The question here is at which biaxial strain in the (001) plane the minimum direct gap of LuV4AgO12 (P-1) reaches 1.439 eV, within 0.006 eV. We answer it with PBEsol calculations in the unnamed plane-wave code. The list of possible settings is short: -1, -0.5, 0, +0.5 and +1 %. Nothing outside that list can be run.

First we try 0 %. The result is 1.495 eV. The result is too high, and we need a second point to know which way to move. At -1 % we get 1.438 eV. That is within the tolerance, and the search stops after two runs.